# Which pressure gives AlBPN (P3m1) the lattice parameter c we want?

Here the task is to tune the pressure until the lattice parameter c of AlBPN (P3m1) is 5.1992 Å, within 0.0040 Å. The runs are done with PET-OMat-S+D3(BJ) in UPET. Keep in mind that runs exist for 0, 2, 4 and 8 GPa only.

The calculation at 0 GPa comes out at 5.2696 Å. The current value is too high. We know that pressure usually shortens the lattice parameters. That points to 2 GPa as the next setting, and it gives 5.2503 Å. The linear estimate from the last two runs is about 7.3 GPa. Of the available settings, 8 GPa is nearest. It gives 5.1985 Å. That is close enough to the target of 5.1992 Å, and we stop after three runs.